Which biaxial strain in the (0001) plane gives RuRe (P3m1) a density of 15.89 g/cm³, within 0.07 g/cm³? We address this with PET-OMat-S calculations in UPET. Calculations are available only at -3, -1.5, 0, +1.5 and +3 %.

The first run, at −1.5 %, gives 16.90 g/cm³. The current result is too high. It is known that stretching a crystal usually lowers its density. This points to +1.5 %, which yields 16.23 g/cm³. Fitting a straight line to the last two points gives roughly +3.0 %. The nearest setting we can use is +3 %. It returns 15.91 g/cm³. With this result inside the tolerance, the search stops.